Adjusting strain along [11-20] under uniaxial stress to reach a target transverse strain in In2S3 (R-3c)

At which strain along [11-20] under uniaxial stress does the transverse strain of In2S3 (R-3c) reach 0.25 %, within 0.04 %? We answer this with calculations using r2SCAN in VASP 6.6.1. The available settings are -1, -0.5, +0.5 and +1 %. Values between them cannot be run.

At +1 %, the first run gives −0.35 %. The next run uses −0.5 % and gives 0.18 %. This choice follows from two facts: the value so far is too low, and a crystal that is stretched in one direction usually shrinks across it.

The result moved toward the target but did not reach it. So we go further, to −1 %, and get 0.36 %. Settings −1 % and −0.5 % bracket the target of 0.25 %, yet both results lie outside the tolerance, and no setting exists between them. The best available result is therefore 0.18 %, obtained with −0.5 %. Drawing a straight line between the two results gives about −0.69 % as the point where the target would be reached.

The table below lists all runs described above, in the order in which they were made.

| strain (%) | transverse strain (%) |
|---|---|
| 1 | −0.35 |
| −0.5 | 0.18 |
| −1 | 0.36 |